Matching a wanted change in volume per atom among tungsten-doped crystals

The goal is a crystal with a change in volume per atom of −0.52 %, within 0.04 %, from a pool of 11 tungsten-doped crystals. Calculations with PBE, run in Quantum ESPRESSO, check the candidates one by one.

The table shows the distance to the site's neighbours for every candidate, taken from earlier calculations.

| candidate | crystal structure | defect | mean distance to neighbours (Å) |
|---|---|---|---|
| NbMoCN | P3m1 | W-doped, cell of 36 atoms | 2.215 |
| Nb2N | CdI2 type | W-doped, cell of 27 atoms | 2.168 |
| Hf5Sb4 | P6_3/mcm | W-doped, cell of 36 atoms | 3.194 |
| Ti2CN | P4/mmm | W-doped, cell of 32 atoms | 2.157 |
| Nb3B2 | P4/mbm | W-doped, cell of 30 atoms | 2.446 |
| TaNbCN | Pmm2 | W-doped, cell of 32 atoms | 2.216 |
| TiC | rock salt | W-doped, cell of 32 atoms | 2.157 |
| NbCo3 | P6_3/mmc | W-doped, cell of 24 atoms | 2.564 |
| Ba2FeMoO6 | Fm-3m | W-doped, cell of 40 atoms | 1.953 |
| VMoN2 | P-3m1 | W-doped, cell of 32 atoms | 2.103 |
| ScAl2InO6 | R3 | W-doped, cell of 40 atoms | 2.120 |

Within tungsten-doped crystals, earlier results link a larger distance to the site's neighbours to a smaller change in volume per atom in most cases. That link steers the choice. The first candidate is W-doped NbCo3, with a change in volume per atom of −0.70 %. That is too low, so the next candidate should have a smaller distance to the site's neighbours: W-doped TaNbCN, at 2.216 Å. It gives −0.53 %. This crystal meets the target, and the search stops here.